We search 12 crystals of three elements for a mean nearest-neighbour distance of 3.040 Å, within 0.040 Å. Each candidate is calculated in turn with rev-vdW-DF2 in CP2K 2026.2. We already know the mean atomic mass of every candidate. The values are listed here.

```
candidate          mean atomic mass (u)
Rb3LiI4 (Pm-3m)                    96.4
GeSb2Te4 (I-4m2)                  118.1
HgSnS2 (P-6m2)                     95.9
ZrSeS (R3m)                        67.4
HfWN2 (C2/m)                       97.6
Hf2Se3S (P3m1)                    104.3
SrMg2Sb2 (P-3m1)                   76.0
InAlN2 (R-3m)                      42.5
Pb2TeSe (P-4m2)                   155.2
LiPd2Ge (Heusler)                  73.1
Zr4C3N (Pm-3m)                     51.9
TaSi2C3 (Imm2)                     45.5
```

Earlier results for crystals of three elements show that those with a higher mean atomic mass mostly have a larger mean nearest-neighbour distance. This guides the choice of candidate. We start with ZrSeS. The calculated mean nearest-neighbour distance is 2.603 Å. Too low. The next candidate should have a higher mean atomic mass. HfWN2, at 97.6 u, gives 2.206 Å. HfWN2 does not follow the rule of thumb. Its result is further from the target. Other factors besides the mean atomic mass must matter. We go on. Since the result is too low, Pb2TeSe comes next. Its mean atomic mass of 155.2 u is higher. The calculation gives 3.048 Å. This meets the target of 3.040 Å, so the search ends here.